At which biaxial strain in the (001) plane does the mean nearest-neighbour distance of ZrTa3Si2 (Pmc2_1) reach 2.616 Å, within 0.004 Å? We answered this with calculations using PBE in VASP. Calculations are available only at -1.5, 0, +1.5 and +3 %, so the answer is limited to these settings.

Starting at 0 %, we obtain 2.626 Å.

The value so far is too high, and since stretching a crystal usually moves its atoms apart, the next run moved to -1.5 %, which gave 2.608 Å. Between the neighbouring settings -1.5 % and 0 % the result crosses the target of 2.616 Å, but neither lies within the tolerance, so no available setting fits. Of the two, -1.5 % comes closest with 2.608 Å, and a linear estimate puts the target at about -0.8 %.